The aim is the share of Bi replaced by Sc at which the lattice parameter a of Bi2SO2 (I4/mmm) comes to 3.7047 Å, within 0.0100 Å. The runs use PBEsol in VASP. Only the settings 0, 25, 50, 75 and 100 % can be computed.

Run one, at 0 %: 3.8188 Å. The opening run, at an extreme setting, gave too high a value. That leaves settings on a single side. Next is 25 %, with a result of 3.7572 Å. A straight line through the last two runs reaches the target at about 46 %. The nearest available setting, 50 %, gives 3.7033 Å. This is within the tolerance, so the search ends.